**A target band gap among crystals with the rutile structure**

Which of 9 crystals with the rutile structure has a band gap of 2.279 eV? A deviation of up to 0.200 eV is accepted. The band gap is computed with MS2 in VASP 6.6.1, for one crystal after another. PBEsol was used for an earlier relaxation of the crystal structures.

The mean atomic mass of every candidate is already known and is listed below.

\begin{tabular}{lr}
\hline
candidate & mean atomic mass (u) \\
\hline
WO2 & 72 \\
GeO2 & 35 \\
ReO2 & 73 \\
SnO2 & 50 \\
TiO2 & 27 \\
TeO2 & 53 \\
SiO2 & 20 \\
TaO2 & 71 \\
HfO2 & 70 \\
\hline
\end{tabular}

Among crystals with the rutile structure, a higher mean atomic mass mostly goes with a smaller band gap. The search uses this to choose the next candidate. The first candidate is GeO2. Its band gap comes out as 1.926 eV. The value falls short of the target. A crystal with a lower mean atomic mass is chosen next: TiO2, at 27 u. It gives 2.212 eV. This crystal meets the tolerance. The search among candidates is complete.